The question is at which strain along [001] under uniaxial stress the mean nearest-neighbour distance of Al3Sb2As (Cmcm) reaches 2.6978 Å, within 0.0003 Å. I answered it with r2SCAN calculations in VASP. The available settings for runs are -2.4, -1.2, 0, +1.2 and +2.4 %, and no others.

The first run, at 0 %, gives 2.7012 Å.

The value so far is too high. Since stretching a crystal usually moves its atoms apart, the next run was −2.4 %, which gave 2.6970 Å.

The results at −2.4 % and 0 % bracket the target. At −1.2 %, between them, the value is 2.6984 Å.

Between the neighbouring settings −2.4 % and −1.2 %, the result crosses 2.6978 Å, but neither one is within the tolerance. So no available setting meets the target. The closest result is 2.6984 Å, from −1.2 %. Linear interpolation puts 2.6978 Å at about −1.7 %.